## Target mean nearest-neighbour distance search across crystals that contain germanium

Which of 12 crystals that contain germanium reaches a mean nearest-neighbour distance of 2.647 Å, within 0.040 Å? We compute candidates one by one using SevenNet-0 in SevenNet.

The table below gives the mean atomic mass, known in advance, for each candidate.

```
candidate	structure	mean atomic mass (u)
Ta2NbGe6	C222	98.95
MgCo6Ge6	P6/mmm	62.59
AuGe2Pb2	Aea2	151.33
NbW4MoSi8Ge4	Amm2	79.97
SiGe5N8	R-3m	35.95
Cu2GeSnO6	R3	41.44
ZnGeO3	C2/m	37.20
BaGeO3	P6_3/mmc	51.59
HfZn2GeO6	R3	47.79
CoSiGe	P4/mmm	53.22
GeSn3Te4	Pm-3m	117.39
SiGeO4	F-43m	27.45
```

The choice follows a trend from earlier results: in crystals that contain germanium, the mean atomic mass and mean nearest-neighbour distance mostly rise together, so a higher mean atomic mass points to a larger mean nearest-neighbour distance. Starting candidate ZnGeO3. Result: 1.823 Å. We need a higher value and turn to Ta2NbGe6, with a higher mean atomic mass of 98.95 u. It returns 2.684 Å. That settles it. This crystal is the one sought, found after two runs.